Calculations with PBEsol in Quantum ESPRESSO 7.5 show at which biaxial strain in the (0001) plane the in-plane stress of ZnGeN2 (R-3m) comes to 11.6 GPa, within 1.0 GPa. We can compute results at -2.4, -1.2, +1.2 and +2.4 %, and at no other setting.

The search begins at −1.2 %, with a result of −6.7 GPa. The value so far is too low. It is known that more stretching needs more tensile stress. The next run therefore used +1.2 % and gave 6.0 GPa. The last two runs define a straight line. It meets the target near +2.3 %. The nearest setting we can use is +2.4 %, which gives 11.4 GPa. This is close enough to the target of 11.6 GPa. The search stops here.